The aim is to find the share of Cl replaced by I at which KCl (rock salt) has a mean nearest-neighbour distance of 3.43 Å (tolerance 0.02 Å). Calculations were run with PBEsol in Quantum ESPRESSO. The available settings are limited to 0, 25, 50, 75 and 100 %.

The first run, at 50 %, gives 3.34 Å.

As the result falls short of the target and one run cannot indicate the way to go, a further calculation is done at 25 %, with a result of 3.24 Å.

The last two runs, joined by a straight line, point to about 73 %. Taking the nearest available setting, 75 %, gives 3.42 Å.

That lies close enough to 3.43 Å, and the search stops after three runs.